**Finding the biaxial strain in the (0001) plane that gives WS2 (R3m) the wanted band gap**

We want the biaxial strain in the (0001) plane at which WS2 (R3m) has a band gap of 0.900 eV, within 0.007 eV. The calculations for this are done with PBE in ABINIT 10.8.3. A different method, PBE+D3(BJ), was used earlier to relax the crystal structures. One practical point before we go on: calculations can be done only at -4.5, -3, -1.5 and 0 %.

The first run, at -3 %, gives 0.981 eV. We are above the target, and one run is not enough to know the direction. So the next run is at 0 %, and it gives 0.902 eV. This result is within the tolerance, and we are done after two runs.